Worked example: choosing from crystals that contain tellurium by minimum direct gap

Which of 16 crystals that contain tellurium has a minimum direct gap of 0.893 eV, to within 0.070 eV? The minimum direct gap is calculated with PBEsol in VASP 6.6.1, one candidate at a time.

The table below gives the formation energy of each candidate, taken from earlier calculations.

```
candidate     structure  formation energy (eV/atom)
LaCuTeO          P4/nmm                      −1.938
MgPbTeSe            R3m                      −0.712
Pb2TeO5            C2/m                      −1.073
Zn4CdTe5            R3m                      −0.384
Cd4Te3Se          P-4m2                      −0.413
ZnCd7Te8           P3m1                      −0.368
ScCuTe2           I-42d                      −0.560
La8Te3SO8        P4/mmm                      −3.096
BeCd2HgTe4         Pmm2                      −0.277
ZnCd4Te5            R3m                      −0.371
LaInTeSe            R3m                      −1.152
Na2Li2TeSe          R3m                      −0.990
Ag2HgSiTe3O          Cm                      −0.310
Pb5Te4S          I4/mmm                      −0.376
Mg2Pb4TeSe4S       Amm2                      −0.663
Cd4TeSe3           Pmm2                      −0.506
```

We are guided by earlier results for crystals that contain tellurium: within this group, a higher formation energy mostly goes with a smaller minimum direct gap.

For the first candidate, ZnCd7Te8, we obtain a minimum direct gap of 0.652 eV.

To bring the value up, we move to MgPbTeSe, whose formation energy of −0.712 eV/atom is lower. Its result is 0.890 eV.

With this result we have found the crystal sought, and the search ends.